**Screening of crystals that contain titanium for a target degree of spin polarisation near the Fermi level**

Among 10 crystals that contain titanium, the aim was to find one with a degree of spin polarisation near the Fermi level of 65.8 % within 3.0 %. The degree of spin polarisation near the Fermi level was calculated for one candidate at a time with LDA in FLEUR. Prior to these calculations, the structures were relaxed with PBEsol.

For all candidates, the mean atomic mass had been determined previously. The values are listed below.

```
candidate              mean atomic mass (u)
TiCrCN (R3m)                             31
HfTiSi (half-Heusler)                    85
TiGaFe2 (Heusler)                        57
Ti2MnAl2FePt2 (P-4m2)                    81
TiMnGa2 (Cmmm)                           61
TiAu (CsCl type)                        122
TiNbO4 (R-3m)                            34
TiTaCoRu (Pmmm)                          97
TiVO4 (Cmmm)                             27
Ti3Mn3InBi (Amm2)                        79
```

Candidates were selected using the trend found earlier for crystals that contain titanium: a higher mean atomic mass mostly came with a lower degree of spin polarisation near the Fermi level. The initial candidate, TiAu, gave a degree of spin polarisation near the Fermi level of 4.4 %. The next candidate, TiGaFe2, was chosen for its lower mean atomic mass of 57 u, because the previous value was too low. It gave 65.9 %. With this result, the crystal that was looked for had been found.